Goal: find which of 8 crystals that contain tin has a band gap of 5.113 eV, within 0.030 eV. The band gap is calculated for one candidate at a time with PBE0+D3(BJ) in the unnamed code. Structures were relaxed beforehand with PBEsol.

Known mean atomic mass of each candidate:

| candidate | structure | mean atomic mass (u) |
|---|---|---|
| Ba2ZrSnO6 | P4/mmm | 58.06 |
| BaSr3Zr2Sn2O12 | I4mm | 50.60 |
| Sr2TiSnO6 | Pmm2 | 43.78 |
| BaSrZrSnO6 | I4/mmm | 53.09 |
| TiSi3Sn2O12 | P2 | 31.20 |
| Sr2ZrSnO6 | P4/mmm | 48.12 |
| Ba3SrZr2Sn2O12 | I4mm | 55.57 |
| Sr2TiSnO6 | I4/m | 43.78 |

For crystals that contain tin, earlier calculations found a smaller band gap mostly where the mean atomic mass is higher. The next candidate is picked on that basis.

1. Starting with BaSr3Zr2Sn2O12: 5.058 eV.
2. Since the value is too low, Sr2ZrSnO6 is tried next for its lower mean atomic mass of 48.12 u. It gives 5.134 eV.

The search ends here, with this crystal as the answer.